Which of 11 crystals that contain silicon reaches a volume per atom of 14.381 Å³, within 0.300 Å³? We answer by computing candidates in turn with PBEsol in CP2K 2026.2.

For guidance, the known mean atomic mass of each candidate appears below.

| candidate | structure | mean atomic mass (u) |
|---|---|---|
| TiTaSi2 | R-3m | 71.2 |
| ZrVSi4 | P2 | 42.4 |
| Si5Ge5Pb2 | P3m1 | 76.5 |
| Ni3Si | Cu3Au type | 51.0 |
| Si4Ge4PbC | Cm | 62.2 |
| TiSi | Cmmm | 38.0 |
| Si2Sn3C3 | P3m1 | 56.0 |
| SrPtSi3 | I4mm | 73.4 |
| ZrSi2C3 | P6_3mc | 30.6 |
| Ni3SiSn3 | Cm | 80.0 |
| ZrTaCo4Si4 | Cmmm | 62.0 |

In earlier results for crystals that contain silicon, a higher mean atomic mass usually accompanies a larger volume per atom. Candidates are chosen with this in mind. Our first candidate, Si2Sn3C3, yields 17.650 Å³. The value lies above the target, so we move to a lower mean atomic mass. ZrVSi4 has 42.4 u and gives 14.503 Å³. This lies within the tolerance, so this crystal is the one looked for.